Here we look for a crystal among 10 crystals that contain magnesium with a formation energy of -1.374 eV/atom, within 0.080 eV/atom, calculating the formation energy with r2SCAN in VASP 6.6.1 candidate by candidate. For each candidate, the volume per atom is known from earlier calculations:

| candidate | volume per atom (Å³) |
|---|---|
| Mg2CrMoN4 (P-6m2) | 9.15 |
| Mg3WO6 (R-3) | 10.87 |
| CaMg2CdSe4 (Cm) | 29.06 |
| MgAlGaO4 (R3m) | 10.27 |
| LaYMgO4 (I4mm) | 12.74 |
| MgS (P4_2/mnm) | 23.53 |
| MgCdSi2As4 (I-4) | 23.65 |
| Mg4Cd4Te5Se3 (Pm) | 31.71 |
| Mg4Hg2Te4SeS (C2) | 31.22 |
| MgSb2O6 (P-42_1m) | 11.51 |

For crystals that contain magnesium, earlier results point to a simple pattern: the volume per atom and the formation energy tend to rise together. A larger volume per atom mostly means a higher formation energy, and the choice follows from that.

The first candidate is MgAlGaO4, and its formation energy comes out as -2.658 eV/atom. That is too low, so the next candidate has a larger volume per atom: MgS, with 23.53 Å³. It gives -1.634 eV/atom. From a straight line through the last two points, the target corresponds to a volume per atom of roughly 26.90 Å³. Among the remaining crystals, CaMg2CdSe4 with 29.06 Å³ comes closest. It gives -1.399 eV/atom. That is close enough to -1.374 eV/atom, which makes this the crystal the search was after.